# Selecting among crystals of space group I4/mmm by Fermi velocity

Which of 11 crystals of space group I4/mmm reaches a Fermi velocity of 4.4 ×10⁵ m/s, within 0.3 ×10⁵ m/s? Candidates are calculated one after another with PBEsol in VASP. Earlier calculations provide the following mean nearest-neighbour distances for the candidates.

```
candidate  mean nearest-neighbour distance (Å)
RhIr3                                     2.70
Mn3Ga                                     2.54
CdPb2                                     3.23
TaAl2Pt                                   2.79
Mn3Sn                                     2.66
Au                                        2.83
LiTi2                                     2.73
AuSn2                                     2.98
MgHg2                                     2.92
AgRu3                                     2.67
Ti2W                                      2.69
```

In earlier results for crystals of space group I4/mmm, the mean nearest-neighbour distance and the Fermi velocity mostly rise together. A candidate with a larger mean nearest-neighbour distance is therefore expected to have a higher Fermi velocity.

1. Starting with RhIr3, the calculated Fermi velocity is 5.6 ×10⁵ m/s.
2. The value is too high. Mn3Sn, whose mean nearest-neighbour distance is smaller at 2.66 Å, gives 2.6 ×10⁵ m/s.
3. Ti2W follows, chosen for its larger mean nearest-neighbour distance of 2.69 Å. Result: 2.7 ×10⁵ m/s.

Search closed without a match after three runs. The results so far and the search rule indicate that the wanted crystal should have a mean nearest-neighbour distance between 2.69 Å and 2.70 Å. None of the untried candidates falls in that interval. Closest result: RhIr3, at 5.6 ×10⁵ m/s.